**Locating a desired value of mean nearest-neighbour distance among crystals that contain indium**

To find which of 15 crystals that contain indium reaches a mean nearest-neighbour distance of 2.48 Å to within 0.02 Å, candidates were calculated in turn using PBE+D3(BJ) as implemented in GPAW. The following table lists the candidates with their previously known mean atomic masses.

| candidate | structure | mean atomic mass (u) |
|---|---|---|
| AlInSeS | Pm | 63 |
| In2BiSb | P4mm | 140 |
| Al2GaInSe6 | P-3m1 | 71 |
| AlGa9In2Se12 | P31m | 76 |
| In2W2GeP | Amm2 | 117 |
| ScInO3 | P3m1 | 42 |
| AlGaInSb3 | P3m1 | 96 |
| GaIn2Se4 | P3m1 | 88 |
| AlGa2InTe4 | P3m1 | 99 |
| InSb | wurtzite | 118 |
| InTe | P-6m2 | 121 |
| TaInSe2S2 | Pm | 86 |
| In2PBr | Pmn2_1 | 85 |
| InAuBr4 | C2/m | 105 |
| In4Au3Sn | P4mm | 146 |

The choice was guided by earlier results for crystals that contain indium, in which a higher mean atomic mass usually accompanied a larger mean nearest-neighbour distance.

1. Starting with InSb, the calculation gives a mean nearest-neighbour distance of 2.82 Å.
2. Too high a value calls for a lower mean atomic mass, so AlGa9In2Se12, with 76 u, follows and gives 2.48 Å.

This crystal is therefore the one that was sought, and the search ended there.